**Locating a wanted maximum zone-centre phonon frequency without LO shift among crystals that contain tantalum**

I ask which of 12 crystals that contain tantalum has a maximum zone-centre phonon frequency without LO shift of 250.61 cm⁻¹, within 10.00 cm⁻¹, and calculate the maximum zone-centre phonon frequency without LO shift for one candidate at a time with r2SCAN in VASP. Each candidate's mean atomic mass is given below. These values are known before the search starts.

| candidate | structure | mean atomic mass (u) |
|---|---|---|
| TaGe | rock salt | 126.8 |
| TaP | rock salt | 106.0 |
| TaRu | CsCl type | 141.0 |
| TaAg | P4/nmm | 144.4 |
| TaSi | rock salt | 104.5 |
| TaIr | P4/mmm | 186.6 |
| TaC | rock salt | 96.5 |
| TaPt | Pmma | 188.0 |
| Ba2TaGaO6 | Fm-3m | 62.1 |
| TaWGe2 | P4/mmm | 127.5 |
| TaW2Mo | F-43m | 161.1 |
| TaNb3Sb4 | Pmm2 | 118.3 |

In earlier results for crystals that contain tantalum, crystals with a higher mean atomic mass mostly had a lower maximum zone-centre phonon frequency without LO shift. I rely on this when picking the next candidate.

A first calculation, for Ba2TaGaO6, gives a maximum zone-centre phonon frequency without LO shift of 793.95 cm⁻¹. To bring the value down I take TaW2Mo, whose mean atomic mass of 161.1 u is higher. It yields 232.56 cm⁻¹. Drawing a straight line through the two latest results, I expect the target at a mean atomic mass of roughly 157.9 u. Among those left, TaAg, at 144.4 u, is nearest, and I obtain 161.38 cm⁻¹. This goes against the rule: TaAg lies further from the target than before. So mean atomic mass alone does not settle the matter, and I continue. Since the result lies below the target, I choose a candidate with a lower mean atomic mass. It is TaGe (126.8 u), and the result is 235.39 cm⁻¹. The result stays under the target, so the next candidate should have a lower mean atomic mass. For TaNb3Sb4, with 118.3 u, I get 233.03 cm⁻¹. Contrary to the rule of thumb, TaNb3Sb4 lands further from the target. The mean atomic mass evidently does not decide everything, and the search goes on. To bring the value up I take TaP, whose mean atomic mass of 106.0 u is lower. It yields 255.78 cm⁻¹. This crystal fits 250.61 cm⁻¹, and it ends the search after six runs.